The 13 crystals that contain boron considered here are calculated one at a time with PBE in VASP, until one gives a band gap of 4.24 eV within 0.10 eV. For each candidate, the mean nearest-neighbour distance has already been calculated. The values are as follows.

| candidate | mean nearest-neighbour distance (Å) |
|---|---|
| AlB3N4 (P3m1) | 1.5903 |
| Co2MoB4 (Immm) | 1.9364 |
| In6BAs7 (R3m) | 2.5522 |
| Co2B (I4/mcm) | 2.1262 |
| BC2N (P222_1) | 1.5554 |
| YAlB2N4 (Pm) | 1.6263 |
| Sc3InB (Pm-3m) | 2.5397 |
| Al2B4P5N (Cm) | 1.8741 |
| AlB3P2N2 (Imm2) | 1.7105 |
| CeB2C2 (P4/mbm) | 1.7767 |
| MgZrB2O6 (R-3) | 1.5376 |
| W3MoB8 (P3m1) | 1.9406 |
| GaBP2 (Pmc2_1) | 2.0863 |

Within crystals that contain boron, earlier work shows that a smaller band gap is mostly found together with a larger mean nearest-neighbour distance, and candidates are chosen accordingly.

Sc3InB is taken first. Its band gap is 0.00 eV. The value lies below the target, so MgZrB2O6, whose mean nearest-neighbour distance of 1.5376 Å is smaller, is calculated next, giving 4.23 eV. As the value meets the target of 4.24 eV within the tolerance, the search ends with this crystal.